Selecting one of the crystals of two elements by its degree of spin polarisation near the Fermi level

The degree of spin polarisation near the Fermi level is to be calculated with WC in PySCF 2.15.1, one crystal at a time, until one of 12 crystals of two elements is found with a value of 88.7 %, within 3.0 %. Lattice and atomic positions were taken from an earlier relaxation carried out with PBEsol.

As a guide, the mean atomic mass of each candidate, already known, is listed in the following table.

```
candidate    structure  mean atomic mass (u)
GdCo5           P6/mmm                  75.3
FeCo              R-3m                  57.4
GdP          rock salt                  94.1
MoP        zinc blende                  63.5
HfCu         CsCl type                 121.0
Fe3Si            Fm-3m                  48.9
CoCu           WC type                  61.2
GdRh5           P6/mmm                 112.0
NdB6             Pm-3m                  29.9
FeB               Pnma                  33.3
Ru3Si            Fm-3m                  82.8
CoSi         CsCl type                  43.5
```

Earlier results for crystals of two elements show that those with a higher mean atomic mass mostly have a lower degree of spin polarisation near the Fermi level. This guides the choice of the next candidate.

The first candidate is GdCo5, with a degree of spin polarisation near the Fermi level of 77.8 %. Since the value is too low, the next crystal should have a lower mean atomic mass. The choice is MoP, at 63.5 u, and it yields 17.2 %. MoP takes the value further from the target, not closer, which shows that the mean atomic mass is only part of the picture. The search carries on. Because the last result falls short of the target, NdB6 is taken next for its lower mean atomic mass of 29.9 u. Its result is 89.2 %. That is within the tolerance, so this is the crystal the search was meant to find.